Aim of this experiment: find the pressure that brings the density of InCuC2O6 (R-3) to 4.584 g/cm³ (tolerance 0.020 g/cm³). Method: PET-OMat-S, as implemented in UPET 0.3.1. The runs can only be carried out at the following settings: 0, 1.5, 3 and 4.5 GPa.

We start at 0 GPa and obtain 4.524 g/cm³. Known from physics: pressure raises the density. With the current value too low, the search moves to 3 GPa and obtains 4.702 g/cm³. A straight line through the last two runs reaches the target at about 1.0 GPa. The nearest available setting is 1.5 GPa, which gives 4.619 g/cm³. Result of the search: no setting found. Neighbouring settings 0 GPa and 1.5 GPa give values on either side of the target of 4.584 g/cm³, and both are outside the tolerance. Closest setting: 1.5 GPa, at 4.619 g/cm³. Linear estimate for the target: about 0.9 GPa.